Which of the crystals that contain aluminium has the wanted minimum direct gap

I looked for a minimum direct gap of 6.14 eV, within 0.09 eV, among 10 crystals that contain aluminium. Each candidate was calculated in turn, using BLYP in SIESTA. I didn't relax the structures with the method used here. They had been relaxed with PBE beforehand. Each candidate's mean atomic mass was already available:

| candidate | mean atomic mass (u) |
|---|---|
| SrAl2SnO6 (R3) | 35.6 |
| ScAlN2 (P3m1) | 25.0 |
| Al2SnPbO6 (R3) | 47.6 |
| AlBO3 (R-3c) | 17.2 |
| Sc2AlGaO6 (R3) | 28.3 |
| La2YAlO6 (P4/mmm) | 49.0 |
| AlGaIn2O6 (R3) | 42.2 |
| BaAl2SnO6 (R3) | 40.6 |
| Y3AlIn2N6 (P4mm) | 50.6 |
| ScAlBi2O6 (R3) | 58.6 |

For crystals that contain aluminium, earlier results show a clear trend. A higher mean atomic mass usually means a smaller minimum direct gap. So I picked candidates with that in mind.

First up was SrAl2SnO6. The result was 2.23 eV.

The result was below the target. So I went to a lower mean atomic mass and chose AlBO3 (17.2 u). That gave 6.14 eV.

This one fits, so I stopped here.